At which biaxial strain in the (110) plane does the mean nearest-neighbour distance of AlP (zinc blende) reach 2.363 Å, within 0.001 Å? We answer this with MACE-MPA-0 calculations in MACE 0.3.16. The workflow accepts only -1, -0.5, 0, +0.5 and +1 % as settings, so the answer has to come from this list.

We start at -0.5 % and get 2.370 Å. So far the result is too high. We know that stretching a crystal usually moves its atoms apart, so the next run uses -1 % and gives 2.363 Å. That is close enough to the target of 2.363 Å, and the search ends.